We run GPAW with GLLB-SC at several values of the strain along [010] under uniaxial stress until the band gap of Li2TaNbO6 (C2) lies within 0.005 eV of 6.407 eV. A relaxation with PBEsol precedes these calculations and fixes the structures. Runs are possible only at -2, -1, 0, +1 and +2 %, and the search therefore stays within this set.

At +1 %, the first calculation yields 6.345 eV. This is too low, and one run does not show which way to go, so we make a second run at −1 %. It gives 6.396 eV. We keep the direction and extend it to −2 %. The result is 6.409 eV. The run at −2 % yields 6.409 eV, which lies within the tolerance. The search ends after three runs.

The following table records each run in the sequence in which it takes place.

```
strain (%)  band gap (eV)
1                   6.345
−1                  6.396
−2                  6.409
```